# How the biaxial strain in the (001) plane can be chosen to give Si5Sn (I-4m2) a set mean nearest-neighbour distance

We now ask at which biaxial strain in the (001) plane the mean nearest-neighbour distance of Si5Sn (I-4m2) reaches 2.350 Å, to within 0.003 Å, and we answer this with calculations using LDA in CP2K. The only settings at which we can run the calculation are -3, -1.5, 0, +1.5 and +3 %.

We begin at 0 %, where the calculation yields 2.382 Å. To correct a value that is too high, we use the fact that stretching a crystal usually moves its atoms apart. It points to −1.5 % as the next setting, for which we find 2.367 Å. Fitting a straight line to the last two points, we expect the target at about −3.2 %, so the next run is at −3 %, the nearest available setting. It yields 2.352 Å. That falls within the tolerance, so no further runs are needed, and the search is complete after three runs.